# The minimum direct gap of crystals that contain tungsten and the choice of a candidate

Which of 8 crystals that contain tungsten has a minimum direct gap of 0.77 eV, within 0.10 eV? The minimum direct gap is calculated with HSE03 in VASP 6.6.1 for one candidate at a time. All structures used here had first been relaxed with r2SCAN. The mean atomic mass of each candidate is already known and is listed below.

| candidate | structure | mean atomic mass (u) |
|---|---|---|
| Li2TiWO6 | P4/mmm | 34 |
| Ca3WO6 | R-3 | 40 |
| Ba3WO6 | R-3 | 69 |
| Sr3WO6 | R-3 | 54 |
| WSn2 | P6_222 | 140 |
| Mg3WO6 | R-3 | 35 |
| WPb3O6 | Fm-3m | 90 |
| W2MoSi6 | C222 | 70 |

The choice of candidates rests on earlier results for crystals that contain tungsten: in these, a higher mean atomic mass usually comes with a smaller minimum direct gap.

1. The search starts with Li2TiWO6, which gives 1.82 eV.
2. The result is too high. The next candidate therefore has a higher mean atomic mass: Sr3WO6, at 54 u, which gives 4.29 eV.
3. Against the rule of thumb, Sr3WO6 moved the value away from the target. The mean atomic mass alone does not decide the result, and the search continues. To bring the value down, a crystal with a higher mean atomic mass is needed. WSn2, with 140 u, gives 0.72 eV.

This crystal meets the target, and the search ends after three runs.